Among 12 palladium-doped crystals, one with a change in volume per atom of 1.32 % within 0.07 % is searched for. Each candidate is calculated in turn with EAM using LAMMPS.

For each candidate, the distance to the site's neighbours from previous calculations is shown in the table below.

| candidate | crystal structure | defect | mean distance to neighbours (Å) |
|---|---|---|---|
| Cu3Au | Cu3Au type | Pd-doped, cell of 32 atoms | 2.64 |
| Ni7Pt | Fm-3m | Pd-doped, cell of 32 atoms | 2.56 |
| FeNi6Pt | P4/mmm | Pd-doped, cell of 32 atoms | 2.55 |
| Zr3Ag | P4/mmm | Pd-doped, −1% biaxial strain in the (001) plane, cell of 32 atoms | 3.11 |
| Fe3Ni13 | P-6m2 | Pd-doped, cell of 48 atoms | 2.55 |
| CuPt | R-3m | Pd-doped, cell of 32 atoms | 2.64 |
| FePt3 | P4/mmm | Pd-doped, cell of 32 atoms | 2.71 |
| Fe6NiPt | Fm-3m | Pd-doped, cell of 32 atoms | 2.60 |
| CuAu3 | P4/mmm | Pd-doped, +1.5% biaxial strain in the (001) plane, cell of 32 atoms | 2.81 |
| Ti | hcp | Pd-doped, cell of 36 atoms | 2.92 |
| TaCo2 | cubic Laves | Pd-doped, cell of 24 atoms | 2.47 |
| AgAu3 | Cu3Au type | Pd-doped, cell of 32 atoms | 2.85 |

In choosing among the candidates, use is made of the observation that, for palladium-doped crystals, a larger distance to the site's neighbours mostly goes with a smaller change in volume per atom.

First, Pd-doped CuAu3 is calculated. Its change in volume per atom is -0.42 %. This is too low, so a crystal with a smaller distance to the site's neighbours is taken next: Pd-doped TaCo2, with 2.47 Å. It gives 2.07 %. A linear estimate from the last two results places the target near a distance to the site's neighbours of 2.57 Å. The closest remaining candidate, Pd-doped Ni7Pt at 2.56 Å, yields 1.28 %. The crystal sought is thus identified after three runs.